Fermi velocity of Ti2MnOs (Heusler) as a function of pressure

The aim is to find the pressure at which Ti2MnOs (Heusler) has a Fermi velocity of 4.412 ×10⁵ m/s, within 0.007 ×10⁵ m/s. Method: PBE in the unnamed plane-wave code. Calculations can be done at 0, 1.5, 3, 4.5 and 6 GPa and at no other setting.

A run at 1.5 GPa yields 4.317 ×10⁵ m/s. That is too low, and one run does not show which way to go. A second run at 0 GPa gives 4.279 ×10⁵ m/s.

The direction was wrong, so the next run is at 3 GPa, on the other side. It gives 4.352 ×10⁵ m/s. A linear estimate from the last two runs puts the target near 5.5 GPa. The closest setting, 6 GPa, gives 4.412 ×10⁵ m/s. The result lies within the tolerance, so no further run is needed.